Finding a target band gap among crystals of space group R3

Among 9 crystals of space group R3, we want one whose band gap is 2.00 eV, within 0.20 eV. The band gap comes from PBEsol+D3(BJ) calculations in SIESTA 5.4.2, one crystal at a time. Earlier calculations provide one more number per candidate, the volume per atom. See the table.

| candidate | volume per atom (Å³) |
|---|---|
| Ga3InO6 | 10.421 |
| Al3InO6 | 9.395 |
| LiAgBi2O6 | 12.947 |
| AlGa2InS6 | 18.540 |
| GaIn3O6 | 11.936 |
| LuAl3O6 | 9.418 |
| NaLiBi2O6 | 12.582 |
| KLiBi2O6 | 13.700 |
| Al3GaO6 | 8.802 |

This rule holds for crystals of space group R3 in earlier results: if the volume per atom is larger, the band gap is mostly smaller. It guides the search. For Al3GaO6, the first candidate, the band gap is 4.72 eV. The value is above the target. So the next crystal should have a larger volume per atom. LiAgBi2O6 has 12.947 Å³, and it gives 0.00 eV. A linear estimate from the last two results gives a volume per atom of about 11.191 Å³. Among the crystals left, GaIn3O6 is nearest, at 11.936 Å³. It gives 1.23 eV. From the last two points, a straight line suggests a volume per atom near 11.303 Å³. We take Ga3InO6, which has 10.421 Å³. The result is 2.01 eV. So this crystal is the one we wanted. We stop.